Searching films that contain germanium for a crystal with a given ionisation energy

Among 8 films that contain germanium, the search looks for one with an ionisation energy of 5.6 eV, within 0.1 eV. Each candidate is calculated separately with PBEsol in GPAW 26.7.0. The table below collects the mean nearest-neighbour distance of all candidates, as obtained in earlier calculations.

```
candidate         crystal structure    film  mean nearest-neighbour distance (Å)
GeSnO4(010)                  P2_1/c   7.0 Å                                 1.90
Ge3Sn2Te3S2(010)                 Cm   8.3 Å                                 2.67
MgGeN2(11-20)                  R-3m   5.9 Å                                 1.95
Si3Ge4C(11-20)                 P3m1   3.7 Å                                 2.17
ZnGeN2(100)                  Pna2_1  10.9 Å                                 1.86
MgGeP2(110)                   I-42d   4.1 Å                                 2.29
MgGeO3(100)                    C2/m   6.2 Å                                 1.83
Ge2TeSe(11-20)                  R3m   8.2 Å                                 2.64
```

Earlier results for films that contain germanium show that those with a larger mean nearest-neighbour distance mostly have a lower ionisation energy. The search uses this to choose the next candidate. For GeSnO4(010), the first candidate, the result is 8.1 eV. Since the value is above the target, a crystal with a larger mean nearest-neighbour distance is chosen next. This is Ge2TeSe(11-20), at 2.64 Å, and it gives 4.7 eV. Too low. The next candidate, MgGeP2(110), has a smaller mean nearest-neighbour distance of 2.29 Å and gives 5.6 eV. With this value inside the tolerance, the crystal is the one sought, and the workflow finishes after three runs.